We determine, with PBEsol calculations in VASP, the pressure that brings the volume per atom of Na2TaNbO6 (Pmm2) to 11.95 Å³ within 0.03 Å³. The available settings are limited to 0, 3, 6, 9 and 12 GPa.

A first calculation at 3 GPa gives 12.13 Å³.

So far the value is too high. The next setting, 6 GPa, is chosen on the side indicated by the fact that pressure lowers the volume per atom, and it gives 11.96 Å³.

This run is within the tolerance, and the search concludes after two runs.